Adjusting pressure to reach a target band gap in RuO4 (C2/c)

We want the pressure at which RuO4 (C2/c) has a band gap of 5.00 eV, to within 0.04 eV. The runs below use DSH in VASP 6.6.1. Structural relaxation was done separately, with HSE06+D3, ahead of the calculations reported here. For this question, the choice is limited to 0, 1, 2 and 3 GPa, since those are the only settings at which runs are possible.

Starting at 0 GPa, we obtain 5.71 eV. Starting from an extreme setting, the first result was too high. Settings on that side are exhausted by definition, so we move inward to 2 GPa. The result there is 5.12 eV. Since the last step moved toward the target without reaching it, we go further, to 3 GPa, and obtain 4.93 eV. Between the neighbouring settings 2 GPa and 3 GPa the result passes through the target of 5.00 eV, but neither setting lands inside the tolerance. The best available is 3 GPa, giving 4.93 eV. A straight-line estimate places the crossing near 2.6 GPa.